**A screen of crystals that contain aluminium for a chosen bulk modulus**

Which of 10 crystals that contain aluminium has a bulk modulus of 160 GPa, within 5 GPa? We calculate the bulk modulus with MACE-MPA-0+D3(BJ) in MACE, one candidate at a time.

Here is the formation energy for each candidate, taken from earlier calculations.

```json
[
  {"candidate": "AlGaIn3P5", "structure": "Pm", "formation energy (eV/atom)": -0.2822},
  {"candidate": "Sc2AlAg3O6", "structure": "C2/m", "formation energy (eV/atom)": -2.3133},
  {"candidate": "Al2GaIn5Sb2P6", "structure": "Pm", "formation energy (eV/atom)": -0.1773},
  {"candidate": "AlGaIn2Se6", "structure": "Cm", "formation energy (eV/atom)": -0.5870},
  {"candidate": "AlGaPN", "structure": "P3m1", "formation energy (eV/atom)": -0.4940},
  {"candidate": "AlGa2InO6", "structure": "R3", "formation energy (eV/atom)": -2.2742},
  {"candidate": "AlIn3O6", "structure": "R3", "formation energy (eV/atom)": -2.1233},
  {"candidate": "AlGaIn2Se2S2", "structure": "Pm", "formation energy (eV/atom)": -0.6309},
  {"candidate": "Sc7AlN8", "structure": "Fmm2", "formation energy (eV/atom)": -1.8731},
  {"candidate": "InAlN2", "structure": "P3m1", "formation energy (eV/atom)": -0.6989}
]
```

Earlier results for crystals that contain aluminium show that a higher formation energy mostly goes with a lower bulk modulus. This guides the choice.

We calculate AlGaPN first. It gives 93 GPa. Too low. We move to a lower formation energy and pick Sc7AlN8, whose formation energy is -1.8731 eV/atom. This gives 171 GPa. This is too high. So the next crystal should have a higher formation energy. We take InAlN2, with formation energy -0.6989 eV/atom. It gives 161 GPa. So the search ends with this crystal, close enough to 160 GPa.